# Setting the density of Mg2SiSnO6 (R3) by varying the biaxial strain in the (0001) plane

At which biaxial strain in the (0001) plane does the density of Mg2SiSnO6 (R3) come to 4.490 g/cm³, within 0.020 g/cm³? This is determined with PBE in VASP. No settings other than -1.5, 0, +1.5 and +3 % were considered in the runs.

At 0 %, the first run yields 4.702 g/cm³. The result is too high, and stretching a crystal usually lowers its density. The next setting is therefore +1.5 %, for which 4.600 g/cm³ is obtained. A straight line through the last two runs reaches the target at about +3.1 %. The nearest available setting, +3 %, gives 4.499 g/cm³. The target of 4.490 g/cm³ is met within the tolerance, and the search is stopped.

All runs described above are listed below in the order in which they were made.

| strain (%) | density (g/cm³) |
|---|---|
| 0 | 4.702 |
| 1.5 | 4.600 |
| 3 | 4.499 |